We looked for a crystal among 15 crystals that contain caesium whose band gap is 3.998 eV, with a tolerance of 0.400 eV. Each candidate was calculated in turn with TASK in GPAW 26.7.0. The geometries were relaxed first, using PBEsol, and then kept fixed for these calculations. To guide the search, the table shows the known mean atomic mass of each candidate.

\begin{tabular}{lrr}
\hline
candidate & structure & mean atomic mass (u) \\
\hline
Cs2NaYF6 & Fm-3m & 49 \\
CsPbBr3 & cubic perovskite & 116 \\
CsAu & CsCl type & 165 \\
Cs2NaScF6 & Fm-3m & 45 \\
Cs2TiCl6 & Fm-3m & 58 \\
Cs2O & R-3m & 94 \\
Cs2PtI6 & Fm-3m & 136 \\
Cs2NaInF6 & Fm-3m & 52 \\
Cs2GeI6 & Fm-3m & 122 \\
CsMgF3 & cubic perovskite & 43 \\
Cs2TeI6 & Fm-3m & 128 \\
CsLaS2 & R-3m & 84 \\
Cs2PtCl6 & Fm-3m & 75 \\
Cs2SnI6 & Fm-3m & 127 \\
CsF & rock salt & 76 \\
\hline
\end{tabular}

Our choice was guided by earlier results for crystals that contain caesium, where those with a higher mean atomic mass mostly have a smaller band gap.

We started with Cs2O, which gives 3.323 eV. This is lower than we want, so we went to CsLaS2, whose mean atomic mass of 84 u is lower. We get 3.863 eV. Since this is within the tolerance of the target, we can stop here.